Finding the pressure that gives Nb3Sb2 (R-3m) a chosen density

The goal is the pressure at which Nb3Sb2 (R-3m) has a density of 8.227 g/cm³, to within 0.010 g/cm³. Each run uses r2SCAN in the unnamed plane-wave code. Calculations can be done for 0, 1, 2 and 4 GPa and for no other setting.

At 0 GPa, the result is 8.104 g/cm³.

So far the result is too low. We know that pressure raises the density. That points to 1 GPa, which gives 8.166 g/cm³.

A straight line through the last two runs reaches the target near 2.0 GPa. The nearest available setting is 2 GPa, which gives 8.227 g/cm³.

This is within the tolerance. The search ends.